At which pressure does the mean nearest-neighbour distance of Al4GeC2 (R3m) reach 2.051 Å, within 0.002 Å? We answer this with LDA calculations in CP2K. Only the settings 0, 2, 4 and 8 GPa are available for runs.

A first run at 0 GPa returns 2.094 Å. The current result is too high, and pressure usually brings the atoms closer together. The next run therefore uses 2 GPa and yields 2.082 Å. A straight line through the last two runs reaches the target at about 7.2 GPa. The nearest available setting is 8 GPa, which gives 2.051 Å. With the result inside the tolerance around the target of 2.051 Å, the search finishes after three runs.